To find which of 9 films with (110) faces has an ionisation energy of 6.16 eV within 0.10 eV, we run HSE06 calculations in VASP, one candidate at a time.

The table below summarizes what earlier calculations give for the band gap of each candidate.

| candidate | crystal structure | film | band gap (eV) |
|---|---|---|---|
| ZnBeTe2(110) | I-42d | 8.3 Å | 2.8 |
| HfO2(110) | P2_1/c | 10.8 Å | 5.3 |
| Mg3BN3(110) | P4/mmm | 4.4 Å | 2.0 |
| Mn2As2O7(110) | C2/m | 15.7 Å | 3.1 |
| HC2N3(110) | Cmc2_1 | 11.6 Å | 4.5 |
| CdSn4Se5(110) | I4/m | 13.2 Å | 0.9 |
| AlWO4(110) | C2/m | 9.7 Å | 2.3 |
| ScTaO4(110) | P2/c | 11.0 Å | 4.9 |
| Ba4P2O(110) | Cmce | 16.2 Å | 1.5 |

The choice is guided by earlier results for films with (110) faces: those whose band gap is larger mostly have an ionisation energy that is higher.

The search opens with Mn2As2O7(110), and its ionisation energy is 6.87 eV.

The last result is too high, which points to a crystal with a smaller band gap. For AlWO4(110), with 2.3 eV, we get 6.13 eV.

This is the crystal we were looking for, so the search stops here.